# A search among crystals that contain silicon for a prescribed density

The target is a density of 8.860 g/cm³ ± 0.200 g/cm³. Among 11 crystals that contain silicon, candidates are calculated one by one using PET-OMat-S (UPET).

Prior values of mean atomic mass for every candidate are given in the table below.

| candidate | structure | mean atomic mass (u) |
|---|---|---|
| TaNbSi2C4 | P-42m | 47.3 |
| Ni3PdSi8 | Pm-3m | 42.3 |
| TaSi | I-4m2 | 104.5 |
| Pd4SiGe3 | R3 | 84.0 |
| HfTi2TaSi4 | Pmm2 | 70.9 |
| Ni3RuSi4 | R3 | 48.7 |
| ZrCo3Si4 | Pmm2 | 47.5 |
| Si7C | R3 | 26.1 |
| WSiGe | P4/mmm | 94.9 |
| SiSnC8 | Cm | 24.3 |
| Ni2Si | I4/mmm | 48.5 |

Previous results for crystals that contain silicon establish a tendency for the density to be higher where the mean atomic mass is higher. The search makes use of this.

The first candidate, Ni3PdSi8, gives a density of 4.993 g/cm³.

The value falls short of the target. Pd4SiGe3, whose mean atomic mass is higher at 84.0 u, is calculated next. It gives 8.831 g/cm³.

This crystal is therefore identified as the one sought, and no further candidates are examined.